Using r2SCAN in VASP 6.6.1, we calculate the minimum direct gap of LiF (rock salt) at several values of the pressure until it reaches 11.43 eV, within 0.05 eV. Here the available settings are 0, 2.5, 5, 7.5 and 10 GPa, and results exist for no others.

Starting at 0 GPa, the result is 10.63 eV. We started at one end of the available settings, and the value there is too low. Only the settings on the opposite side can help, so the next run uses 2.5 GPa and yields 10.92 eV. The linear estimate from the last two runs is about 6.9 GPa, so the next run is at the nearest available setting, 7.5 GPa. It gives 11.46 eV. This is within the tolerance, so the search ends here after three runs.